**Setting the density of SrSc2SnO6 (R32) by adjusting the pressure**

Here the goal is a density of 5.34 g/cm³ for SrSc2SnO6 (R32), within 0.02 g/cm³, and the setting to vary is pressure. All runs use PBE in VASP. Settings other than 0, 4, 8 and 12 GPa could not be run, so only those values are covered.

At 0 GPa, the first calculation comes out at 4.89 g/cm³.

Here the physics helps: pressure raises the density. With the current value too low, the search moves to 8 GPa, giving 5.20 g/cm³.

Drawing a straight line through the last two points puts the target near 11.6 GPa. At 12 GPa, the closest setting available, the result is 5.33 g/cm³.

Close enough: the result is within tolerance, and three runs were needed in total.